Calculations with PET-OMat-S+D3(BJ) in UPET 0.3.1 are run on 9 crystals of space group Pmc2_1, one after the other, until one has a shear modulus of 32.4 GPa within 1.0 GPa.

Earlier calculations give the volume per atom for each candidate. These values are listed below.

```
candidate   volume per atom (Å³)
W2TeSe3                    21.26
GaInSb2                    31.83
Hg2SeS                     27.72
Sb2SeSI2                   29.86
SrCa2MgSi2                 25.52
W2TeS3                     19.48
Ti2NiPtSi2                 13.56
Bi2SeSCl2                  26.80
SbAs3Se6                   24.49
```

The choice is guided by earlier results for crystals of space group Pmc2_1. In these, the shear modulus is mostly lower where the volume per atom is larger.

We start with Bi2SeSCl2, which gives 9.7 GPa.

Too low. Next is W2TeSe3, whose volume per atom is smaller at 21.26 Å³. The result is 33.0 GPa.

This meets the target of 32.4 GPa. The search ends here.